## Finding the strain along [100] under uniaxial stress that gives PdBrCl (Cc) a chosen effective hole mass

The task is to find the strain along [100] under uniaxial stress at which PdBrCl (Cc) has an effective hole mass of 1.88 mₑ, within 0.01 mₑ. The calculations use rev-vdW-DF2 in VASP. The available settings are limited to -2, -1, 0, +1 and +2 %.

At +1 %, the first calculation gives 1.83 mₑ. The value is too low. A single run gives no direction, so the next try is at 0 %. The result is 1.81 mₑ.

The last step went the wrong way. The next run is on the other side, at +2 %. It gives 1.89 mₑ. The run at +2 % gives 1.89 mₑ, which meets the target. The search took three runs. Interpolation between the runs puts exactly 1.88 mₑ at about +1.83 %.